# Finding the biaxial strain in the (001) plane that gives Zn2SeS (P-4m2) a target longitudinal speed of sound

This page tracks a search for the biaxial strain in the (001) plane that brings the longitudinal speed of sound of Zn2SeS (P-4m2) to 4.920 km/s within 0.006 km/s, with each run done in Quantum ESPRESSO at the PBEsol level. Because runs can only be done at -3, -2, -1 and 0 %, the question has to be settled at one of these settings.

The first run, at -1 %, gives 4.883 km/s. That is below the target. To see which way the value moves, we also ran at 0 % and obtained 4.850 km/s.

The linear estimate from the last two runs is about -2.1 %. The closest setting we can use is -2 %, which yields 4.910 km/s. The value changed the right way but fell short, so we push on to -3 %, which yields 4.938 km/s. No available setting gives a result within the tolerance. The target, 4.920 km/s, falls between what -3 % and -2 % produce, and these two are neighbours in the range. Of them, -2 % comes closest at 4.910 km/s. Interpolating linearly between the two results puts the target at roughly -2.4 %.